The volume per atom of TmAgGe (P-62m) is to be brought to 18.9 Å³, within 0.1 Å³, by a suitable choice of biaxial strain in the (0001) plane. The calculations use LDA in VASP. The choice is limited to -4.5, -3, -1.5 and 0 %, since these are the only settings at which runs can be made.

The search starts at 0 %, with a result of 19.2 Å³.

It is known that stretching a crystal usually gives it more volume. As the value obtained so far is too high, the search moves to −1.5 %, and the result there is 18.9 Å³. This meets the target of 18.9 Å³ within the tolerance, and no further runs are needed.